Take 10 crystals that contain silicon. We look for a formation energy of -1.3712 eV/atom, with a tolerance of 0.1000 eV/atom. We calculate one crystal after another with PBE in CP2K. Here is the volume per atom of each candidate. We know these from earlier calculations.

| candidate | volume per atom (Å³) |
|---|---|
| TiSiSN2 (Cm) | 14.59 |
| NaAlSi2O6 (C2/c) | 10.44 |
| Ti3PtSi4 (Pm) | 14.98 |
| Ti3NiSi4 (Pm) | 14.24 |
| HfTaSi4 (Amm2) | 15.71 |
| ZnSiSbP (Pmm2) | 23.71 |
| Zr2NbSiO8 (P-4m2) | 11.00 |
| MgSiSb2 (R3m) | 32.24 |
| Hf2SiN4 (R3m) | 11.64 |
| ZrHfW2Si2 (P-62m) | 16.75 |

Earlier results for crystals that contain silicon show a trend. Those with a larger volume per atom mostly have a higher formation energy. We use this to guide the choice. First up is Ti3PtSi4, which gives -0.5748 eV/atom. The value is above the target. Next comes a crystal with a smaller volume per atom: NaAlSi2O6, at 10.44 Å³. Its result is -2.7064 eV/atom. A linear estimate from the last two points says the volume per atom should be about 13.28 Å³. The closest remaining candidate is Ti3NiSi4, with 14.24 Å³. Its result is -0.5402 eV/atom. Fit a line through the two latest results. It suggests a volume per atom of roughly 12.78 Å³. Among the rest, Hf2SiN4 is closest with 11.64 Å³. That gives -1.3706 eV/atom. This is close enough to -1.3712 eV/atom. So this crystal is the one we wanted.